The question here is at which biaxial strain in the (001) plane the in-plane stress of FeCoNiPt (Pmmm) comes to -3.66 GPa, to within 0.60 GPa. Calculations with PBE in VASP are used to find it. Keep in mind that runs are possible at -2, -1, +1 and +2 % and at no other settings.

At +2 %, the first calculation yields 5.55 GPa. The result is too high. Physics helps with the next choice here: more stretching needs more tensile stress. Following this, we move to -1 %, which gives -3.24 GPa. So -1 % is the answer, with a value of -3.24 GPa. We needed two runs to reach it.